At which strain along [001] under uniaxial stress does the volume per atom of Ba2TiTaO6 (P4/mmm) reach 13.83 Å³, within 0.01 Å³? I answer this question with calculations using PET-OMat-S in UPET 0.3.1. The available data are limited to the settings 0, +0.8, +1.6 and +2.4 %.

At 0 %, the starting point, the result is 13.70 Å³.

The value so far is too low. Since stretching a crystal usually gives it more volume, I move to +1.6 %, which gives 13.83 Å³. With this result inside the tolerance, no further runs are needed. The search took two runs.